Task: find which of 15 crystals of three elements has a minimum direct gap of 6.4 eV, within 0.2 eV. The minimum direct gap is calculated for one candidate at a time, with PBE+D3(BJ) in CP2K 2026.2. From earlier calculations, the mean nearest-neighbour distance of every candidate is known. It is listed below.

```
candidate,mean nearest-neighbour distance (Å)
SiTeO4 (Cmmm),1.8761
SnSiO4 (P2),1.7281
Ga2InP3 (P3m1),2.3892
ZnSn5O6 (Pmm2),2.1796
InAg7O4 (P2/m),2.1101
SrClF (P4/nmm),2.6988
MgZn3Te4 (Amm2),2.6603
AlBN2 (P-4m2),1.7106
Mg2As2O7 (C2/m),1.7786
Cd2SeS (R3m),2.5724
AlIn2P3 (P3m1),2.4504
SiGe3O8 (Immm),1.8431
BPO4 (I222),1.5191
GaAlSb2 (P-4m2),2.6658
Al4SbAs3 (Pmm2),2.4835
```

Guide for the choice: among crystals of three elements, a larger mean nearest-neighbour distance has mostly come with a smaller minimum direct gap in earlier results.

Start: ZnSn5O6, with a minimum direct gap of 1.6 eV.

Below target. Next candidate: BPO4, whose mean nearest-neighbour distance is smaller at 1.5191 Å. Result: 6.3 eV.

This is the crystal in question, and the search is done.